The question here is at which biaxial strain in the (001) plane the strain normal to the plane of TaNbAs2 (Imm2) reaches -0.521 %, within 0.100 %. We answer it with r2SCAN calculations in VASP. Calculations are possible at -1, -0.5, +0.5 and +1 %, and at no other settings.

To begin, we calculate at -1 %. The result is 1.050 %.

Running +0.5 % next gives -0.464 %. This setting was chosen because the value was too high and a crystal that is stretched in a plane usually gets thinner across it. This meets the target within the tolerance. The search took two runs in total.